## Adjusting biaxial strain in the (001) plane to reach a target in-plane stress in W2Mo2Te5Se3 (Pm)

Calculations at the r2SCAN+D3(BJ) level in the unnamed plane-wave code are used here to find at which biaxial strain in the (001) plane the in-plane stress of W2Mo2Te5Se3 (Pm) equals -2.7 GPa, within 0.3 GPa. Runs are possible only at the following settings: -1.5, -0.75, +0.75 and +1.5 %.

A first run at -0.75 % comes out at -1.3 GPa. The value so far is too high. Because more stretching needs more tensile stress, the next run uses -1.5 %, which gives -2.8 GPa. That is close enough to -2.7 GPa, and the search stops after two runs. Exactly -2.7 GPa would correspond to about -1.450 %, interpolated between the runs.